**Finding the strain along [0001] under uniaxial stress that gives Al2WMoN4 (P3m1) a chosen uniaxial stress**

This entry seeks the strain along [0001] under uniaxial stress at which Al2WMoN4 (P3m1) has a uniaxial stress of -1.8 GPa. A deviation of 0.4 GPa is accepted. The runs use SevenNet-0 in SevenNet. Only the settings -1.5, -0.75, +0.75 and +1.5 % are available for runs.

Starting at +1.5 % gives a value of 4.3 GPa. The result up to now is too high. The relevant fact is that more stretching needs more tensile stress. This points toward +0.75 %. At +0.75 % the value is 2.1 GPa.

A straight line through the last two runs reaches the target at about -0.58 %. The nearest available setting is -0.75 %. It gives -2.0 GPa. This value counts as a match for the target of -1.8 GPa. The search ends here.

All runs described above appear in the following table. They are given in the order of execution.

```
strain (%)  uniaxial stress (GPa)
1.5                           4.3
0.75                          2.1
-0.75                        -2.0
```